The aim was to find which of 14 crystals of space group R3m had a density of 4.92 g/cm³, within 0.20 g/cm³. The density was calculated for one candidate at a time with PET-OMAD-S in UPET 0.3.1.

Known values of the mean atomic mass for the candidates were as follows:

<table>
<tr><th>candidate</th><th>mean atomic mass (u)</th></tr>
<tr><td>Zn4HgTe5</td><td>110.01</td></tr>
<tr><td>Al7As5P2</td><td>44.67</td></tr>
<tr><td>Li4Au2GePb</td><td>87.69</td></tr>
<tr><td>Cd2AsCl</td><td>83.80</td></tr>
<tr><td>BePbP2</td><td>69.54</td></tr>
<tr><td>Al5Ga2Sb2As5</td><td>63.75</td></tr>
<tr><td>AlAgAu</td><td>110.61</td></tr>
<tr><td>Nb2Si3C5</td><td>33.01</td></tr>
<tr><td>InCuO2</td><td>52.59</td></tr>
<tr><td>GeSn4Te4Se</td><td>113.68</td></tr>
<tr><td>In2NiCu2Ag3</td><td>92.38</td></tr>
<tr><td>Zn4HgTe2S3</td><td>81.35</td></tr>
<tr><td>Zn3Cd2Se2S3</td><td>67.51</td></tr>
<tr><td>HfTi2Ta2Si5</td><td>77.65</td></tr>
</table>

Among crystals of space group R3m, earlier results had shown that the density was mostly higher where the mean atomic mass was higher. The candidates were picked with this in mind.

First, In2NiCu2Ag3 was calculated: 9.87 g/cm³. The value was above the target. A lower mean atomic mass was needed, and Nb2Si3C5, at 33.01 u, gave 4.64 g/cm³. A linear estimate from the last two results pointed to a mean atomic mass of about 36.19 u. The nearest remaining candidate was Al7As5P2 (44.67 u), which gave 3.35 g/cm³. Against the rule of thumb, Al7As5P2 took the result further from the target. The mean atomic mass was clearly not the only factor, and the search continued. Since the value fell short of the target, Al5Ga2Sb2As5, with its higher mean atomic mass of 63.75 u, was taken next, giving 4.34 g/cm³. From the last two results, a linear estimate placed the target near a mean atomic mass of 74.93 u. The candidate closest to this, HfTi2Ta2Si5 with 77.65 u, gave 7.74 g/cm³. Drawing a straight line through the last two results gave a mean atomic mass of about 66.12 u. Zn3Cd2Se2S3, at 67.51 u, was closest among those left and gave 4.95 g/cm³. The crystal sought had been found, after six runs.